The task is to find the biaxial strain in the (001) plane at which Si2P2O (Cmc2_1) has a band gap of 2.19 eV, to within 0.02 eV. The calculations use HSE06 in VASP. All structures had been relaxed beforehand with PBE. The choice of settings is limited to -2, -1, 0, +1 and +2 %.

At +1 %, the first calculation yields 2.34 eV.

Too high, but a single point does not tell the direction. The second run, at −1 %, gives 2.18 eV.

The value is close enough to the target, so the search ends after two runs.

Between the runs, the value of 2.19 eV itself is reached at roughly −0.88 %.